This search looks for the biaxial strain in the (001) plane at which GaAgTe2 (I-42d) has a mean nearest-neighbour distance of 2.6833 Å, within 0.0004 Å. Each run uses r2SCAN in VASP. Runs are available only at 0, +0.5, +1 and +1.5 %.

Starting at +0.5 %, the calculation gives 2.6809 Å. So far the result is too low. Because stretching a crystal usually moves its atoms apart, the search moved to +1 %. That run gave 2.6836 Å. This is within the tolerance of the target, so the search stops. An exact value of 2.6833 Å would lie at about +0.944 %, by interpolation between the runs.